Our task is to locate the pressure that brings the transverse speed of sound of TiC (rock salt) to 6.146 km/s, within 0.010 km/s, by means of PBEsol calculations in VASP. Only the settings 0, 3, 6 and 12 GPa may be used for runs. Intermediate values are not accessible.

At 0 GPa, the initial run gives 6.119 km/s.

The first run was placed at one end of the range of settings, and its result came out too low. Only settings on one side are left to try, so the search moves to 3 GPa, which gives 6.168 km/s. No available setting meets the target of 6.146 km/s. It lies between the results for the neighbouring settings 0 GPa and 3 GPa, but both fall outside the tolerance. The nearest result is that for 3 GPa, namely 6.168 km/s, and linear interpolation places the target at about 1.7 GPa.